The aim is to find the pressure at which AlB4As2N3 (Cm) has a minimum direct gap of 1.28 eV, to within 0.02 eV. I use r2SCAN+D3(BJ) in VASP. Available settings: 0, 1, 2, 3 and 4 GPa. Calculations at other settings are not possible.

At 0 GPa, the result is 1.69 eV.

My first run used the setting at one end of the range, and its result came out too high. That leaves only settings on one side, so I ran 1 GPa next, which gives 1.55 eV.

A linear estimate from the two latest runs gives about 2.9 GPa. The closest setting I can use is 3 GPa. It gives 1.35 eV.

The linear estimate from the last two runs is about 3.7 GPa. I run the closest setting, 4 GPa, and get 1.28 eV.

This result lies within the tolerance of the target, and I stop after four runs.